To find the biaxial strain in the (0001) plane that brings the density of SiGe3Sn4 (P3m1) to 5.085 g/cm³, within a tolerance of 0.020 g/cm³, a sequence of PBEsol calculations was run with Quantum ESPRESSO 7.5. Only the settings -1.5, 0, +1.5 and +3 % are accessible to the calculations, which restricts the comparison to these points.

At -1.5 %, the initial calculation yields 5.431 g/cm³. The result so far was too high, and since stretching a crystal usually lowers its density, the next run used +1.5 %, which gave 5.194 g/cm³. A straight line through the last two runs reaches the target at about +2.9 %, and the nearest available setting, +3 %, gives 5.077 g/cm³. As this result falls within the tolerance around the target of 5.085 g/cm³, the search stopped at this point.

Each of the calculations discussed above is listed in the table that follows, in the order in which it was run.

| strain (%) | density (g/cm³) |
|---|---|
| -1.5 | 5.431 |
| 1.5 | 5.194 |
| 3 | 5.077 |